We look for the thickness of a film with (11-20) faces at which SrGe2 (CdI2 type) has a mean nearest-neighbour distance of 2.793 Å. A deviation of up to 0.003 Å is accepted. The calculations use PBE in GPAW. The only settings that can be computed are 6.3, 8.4, 10.5 and 12.5 Å.

A first calculation at 12.5 Å yields 2.786 Å.

The first run was made at a setting at one end of the range, and its value was too low, so only settings on one side remain. The next run therefore uses 10.5 Å, which gives 2.793 Å. That meets the target of 2.793 Å. No further runs are needed.